Band gap among crystals of four elements

Problem: find one of 9 crystals of four elements with a band gap of 1.62 eV, allowing 0.03 eV. Calculations use PBE0 in VASP, one candidate at a time. These calculations start from structures relaxed with r2SCAN. The mean atomic mass is already known for each candidate:

<table>
<tr><th>candidate</th><th>structure</th><th>mean atomic mass (u)</th></tr>
<tr><td>AlInAsP</td><td>P3m1</td><td>62</td></tr>
<tr><td>Cd5PbSe4S2</td><td>Cm</td><td>96</td></tr>
<tr><td>Al4In2As3P3</td><td>Cm</td><td>55</td></tr>
<tr><td>NaIn2AgSe4</td><td>Pc</td><td>85</td></tr>
<tr><td>Cd5Te2Se2S</td><td>Imm2</td><td>101</td></tr>
<tr><td>Mg3Cd3Te4S2</td><td>Pm</td><td>82</td></tr>
<tr><td>HfTi2Pb3O9</td><td>Cmmm</td><td>69</td></tr>
<tr><td>BaSrHgP2</td><td>Cmc2_1</td><td>97</td></tr>
<tr><td>CdCu2SiSe4</td><td>I-42m</td><td>73</td></tr>
</table>

Earlier results for crystals of four elements show that those with a higher mean atomic mass mostly have a smaller band gap. This guides the choice of the next candidate.

We begin with HfTi2Pb3O9 and obtain 4.00 eV. The result exceeds the target. We therefore choose BaSrHgP2, whose mean atomic mass is higher (97 u), and obtain 1.61 eV. The result meets the target of 1.62 eV, so this is the crystal that was looked for.